We seek the strain along [001] under uniaxial stress at which ZrN (rock salt) has a volume per atom of 11.864 Å³ (tolerance 0.009 Å³). The volume per atom is calculated with PBEsol, using VASP. The available settings are -0.75, 0, +0.75 and +1.5 %. Runs cannot be performed anywhere else.

A first calculation at 0 % yields 11.811 Å³. The current result is too low. Given that stretching a crystal usually gives it more volume, +1.5 % is the sensible next choice, and it yields 11.931 Å³.

A linear estimate from the last two runs puts the target near +0.66 %. We take the closest setting, +0.75 %, and obtain 11.870 Å³. That is close enough to the target, so we stop here.